This section follows a search for the share of Si replaced by Sn that gives Si3GeO8 (P2/m) a density of 5.7 g/cm³, within 0.1 g/cm³, the density being calculated with r2SCAN in the unnamed code. Only the settings 0, 33.3, 66.7 and 100 % are open to calculation, which means that the value in question has to be located within this fixed set.

The first run, at 66.7 %, gives 6.3 g/cm³.

Being too high, this calls for a change of setting, but its direction cannot be told from one run. A second run at 100 % gives 6.8 g/cm³.

Drawing a straight line through the last two points, one expects the target near 27 %. The run at 33.3 %, the nearest setting to this, yields 5.7 g/cm³.

That is close enough to 5.7 g/cm³, so no further run is needed.